Our task is to find, among 13 crystals of space group P3m1, a crystal with a maximum zone-centre phonon frequency without LO shift of 877.22 cm⁻¹, within 30.00 cm⁻¹. Each candidate gets its own PET-OMat-S calculation in UPET 0.3.1.

Earlier calculations tell us the volume per atom of all the candidates. Let us write them down.

```
candidate,volume per atom (Å³)
ZnCdHgSe3,28.04
Si3PbC4,12.33
NiCuSn,15.99
EuSiN2,14.18
TiWSiC3,12.26
Ga4In2As3P3,24.17
B2AsN,9.92
ZnCd2CuO4,14.43
Co7Pd2Sn3,14.02
Fe3CoPd2,13.01
GaInAs2,26.77
In2SbAs,33.13
FeCo3Ni2,10.85
```

Earlier results for crystals of space group P3m1 show that those with a larger volume per atom mostly have a lower maximum zone-centre phonon frequency without LO shift. We use that to pick which candidate to try. Our first calculation, for Ga4In2As3P3, gives a maximum zone-centre phonon frequency without LO shift of 342.93 cm⁻¹. That is too low, so we pick a crystal with a smaller volume per atom: FeCo3Ni2, at 10.85 Å³, which gives 291.20 cm⁻¹. Here FeCo3Ni2 pulls us away from the target, contrary to what volume per atom suggests. So volume per atom is not all that matters, and we continue. Since we're below the target, we try B2AsN, with its smaller volume per atom of 9.92 Å³. It gives 872.57 cm⁻¹. Here we find it: this is the crystal we are after.